Which biaxial strain in the (001) plane brings the density of Ca2Mg2ScHfGe4 (Amm2) to 5.326 g/cm³, within 0.010 g/cm³? Calculations with PBEsol, done in VASP 6.6.1, settle this. Runs are possible only at -1.6, -0.8, 0, +0.8 and +1.6 %.

Start at +1.6 %. The run gives 5.065 g/cm³. Result so far: too low. From physics, stretching a crystal usually lowers its density. The search therefore continues with +0.8 %, which gives 5.128 g/cm³.

The last two runs define a straight line. It meets the target near -1.71 %. The closest setting is -1.6 %, which gives 5.321 g/cm³. This is close enough. The search stops.